## Searching crystals of space group P4/nmm for a crystal with a target band gap

I wanted to find which of 11 crystals of space group P4/nmm has a band gap of 4.9 eV, within 0.3 eV, calculating the band gap for one candidate at a time with GLLB-SC in GPAW. The geometries come from a prior relaxation with PBEsol.

I list the candidates with their mean atomic mass, which was available before the search.

```
candidate  mean atomic mass (u)
RbLiS                        41
SrCdF4                       46
BaICl                       100
PbBrF                       102
SrHBr                        56
ZnPbPF                       81
BaClF                        64
SrCdSbF                      85
BaHI                         88
SrCdBiF                     107
SrBrF                        62
```

To choose among the candidates, I rely on earlier results for crystals of space group P4/nmm, which show that those with a higher mean atomic mass mostly have a smaller band gap.

Starting candidate: SrBrF, result 8.7 eV. To bring the value down, I picked BaHI, with a higher mean atomic mass (88 u), and got 4.7 eV. This is the crystal the search was meant to find, and no further candidates need checking.